The question is which biaxial strain in the (110) plane gives In2Ge2O7 (Fd-3m) a minimum direct gap of 2.16 eV, allowing a deviation of 0.01 eV. I answer it with VASP, at the r2SCAN level. The available settings are limited to -1, -0.5, 0, +0.5 and +1 %. No other settings can be run.

The run at 0 % comes first and gives 2.13 eV. Too low. To find the direction I need a second point, and at -0.5 % I obtain 2.16 eV. This is within the tolerance, so I stop here.